**Finding a crystal with a wanted effective electron mass among crystals that contain aluminium**

Among 10 crystals that contain aluminium, one with an effective electron mass of 0.58 mₑ, within 0.02 mₑ, is sought. Candidates are calculated one at a time with PBE in VASP. Earlier calculations give the band gap of each candidate, as listed below.

| candidate | structure | band gap (eV) |
|---|---|---|
| YAl3O6 | Pm | 3.5 |
| Al3GaIn4As2P6 | Pm | 0.4 |
| Al3InSb2P2 | Cm | 0.8 |
| Y2AlBN4 | Cm | 1.8 |
| LaY2AlO6 | P3m1 | 3.0 |
| AlGa2In3P6 | Pm | 1.0 |
| Al4GaInN6 | R3 | 2.5 |
| YAlInN3 | P2_1 | 1.9 |
| YAlN2 | R3m | 1.8 |
| K2NaAlF6 | Fm-3m | 6.8 |

The choice rests on earlier results for crystals that contain aluminium, in which a larger band gap mostly comes with a larger effective electron mass.

Calculated first, YAl3O6 gives an effective electron mass of 0.67 mₑ. That is too high, so a crystal with a smaller band gap comes next: Al4GaInN6, with 2.5 eV. It gives 0.24 mₑ. A linear estimate puts the target near a band gap of 3.3 eV, so LaY2AlO6, the nearest remaining at 3.0 eV, comes next. The result is 0.58 mₑ. It is therefore the crystal that was sought, and no further candidates need checking.